At which pressure does the mean nearest-neighbour distance of ReO3 (ReO3 type) reach 1.8539 Å, within 0.0020 Å? I ran PBEsol calculations in Quantum ESPRESSO to find out. The settings we could run are 0, 5, 10 and 15 GPa. Nothing in between was computed.

Run 1 at 15 GPa comes out at 1.8445 Å. The value so far is too low. Since pressure usually brings the atoms closer together, the next run goes to 5 GPa, which gives 1.8648 Å.

A straight line through the last two runs reaches the target at about 10.4 GPa. The nearest available setting is 10 GPa, which gives 1.8542 Å. Close enough to the target of 1.8539 Å. Done after three runs.

Here are all the runs described above, in the order they were made.

```
pressure (GPa)  mean nearest-neighbour distance (Å)
15                                           1.8445
5                                            1.8648
10                                           1.8542
```